For VGaC2 (Cm), the biaxial strain in the (001) plane is varied until the mean nearest-neighbour distance comes within 0.001 Å of 1.920 Å, with each setting calculated in the unnamed plane-wave code at the PBEsol level. Runs are possible at the following settings only: 0, +1.5, +3 and +4.5 %.

Starting at 0 %, the first result is 1.901 Å.

The value obtained so far is too low. Since stretching a crystal usually moves its atoms apart, the next run is made with +3 %, which gives 1.913 Å.

The last two runs are joined by a straight line, which meets the target at roughly +4.7 %. A run at +4.5 %, the nearest available setting, yields 1.920 Å.

This result is accepted as within the tolerance, and the search is concluded.